Screening crystals of space group P-4m2 by maximum zone-centre phonon frequency without LO shift

Which of the 12 crystals of space group P-4m2 has a maximum zone-centre phonon frequency without LO shift of 350.97 cm⁻¹, within 10.00 cm⁻¹, is found by calculating candidates in turn with MACE-MPA-0+D3(BJ) in MACE 0.3.16.

The following table lists the mean atomic mass of the candidates, which is known beforehand.

```
candidate	mean atomic mass (u)
YAlN2	36.0
NbAlO4	30.6
GaIn3P4	67.3
Hf3TiS8	70.0
CaZnO2	34.4
Al2SbP	51.7
YGaN2	46.7
YTaO4	55.6
LaTaO4	64.0
YInN2	57.9
Bi2SBr2O	104.3
LiInSe2	69.9
```

The choice is guided by earlier results for crystals of space group P-4m2: in these, a higher mean atomic mass mostly comes with a lower maximum zone-centre phonon frequency without LO shift.

First candidate: Bi2SBr2O, with 338.60 cm⁻¹.

To raise the result, Hf3TiS8 is taken next, with a lower mean atomic mass of 70.0 u. It gives 355.35 cm⁻¹.

The tolerance is met, and the search ends with this crystal.